Using MACE-MPA-0+D3(BJ) in MACE 0.3.16, the substitution energy was computed candidate by candidate to find, among 9 point defects in crystals that contain gallium, one at 0.67 eV within 0.10 eV.

The following table lists the candidates together with their change in volume per atom, taken from earlier calculations.

| candidate | crystal structure | defect | change in volume (%) |
|---|---|---|---|
| GaSe | P6_3/mmc | Si-doped, −0.8% biaxial strain in the (0001) plane, cell of 32 atoms | -0.38 |
| Ga3InSe3S | P3m1 | Ge-doped, cell of 32 atoms | -0.64 |
| Ga6AsN5 | P31m | Pb-doped, cell of 36 atoms | 2.80 |
| GaIn7TeSe7 | P3m1 | Sb-doped, cell of 64 atoms | 0.34 |
| GaIn5As2N4 | P31m | Se-doped, cell of 36 atoms | 0.33 |
| Ga3InSe2S2 | P3m1 | Ge-doped, cell of 32 atoms | -1.42 |
| Ga3InTeSe3 | P3m1 | I-doped, cell of 32 atoms | -0.22 |
| Ga3InS4 | P3m1 | Cl-doped, cell of 32 atoms | -0.33 |
| YGa4InN6 | P3m1 | C-doped, cell of 36 atoms | 0.56 |

For point defects in crystals that contain gallium, earlier results indicated that the substitution energy was mostly higher when the change in volume per atom was larger. The choice of candidates followed this trend. For Pb-doped Ga6AsN5, calculated first, the substitution energy came out as 2.56 eV. As the result was too high, C-doped YGa4InN6 followed, with a smaller change in volume per atom of 0.56 %. It gave 2.11 eV. To lower the result, we selected Ge-doped Ga3InSe2S2, whose change in volume per atom of -1.42 % was smaller, and obtained 0.71 eV. This crystal was therefore identified as the one sought, and the search ended after three runs.